For AlGa2InO6 (R3), we seek the biaxial strain in the (0001) plane at which the mean nearest-neighbour distance equals 1.954 Å within 0.001 Å, using MACE-MPA-0 calculations in MACE. For reference, the available settings are -0.75, 0, +0.75 and +1.5 %, and no others.

The first run, at 0 %, gives 1.946 Å.

A value that is too low calls for a change of setting, and stretching a crystal usually moves its atoms apart. The next choice is +1.5 %, with a result of 1.961 Å.

A straight line through the last two runs reaches the target at about +0.80 %. The nearest available setting is +0.75 %, which gives 1.954 Å.

The value is now close enough to 1.954 Å, and the search ends after three runs.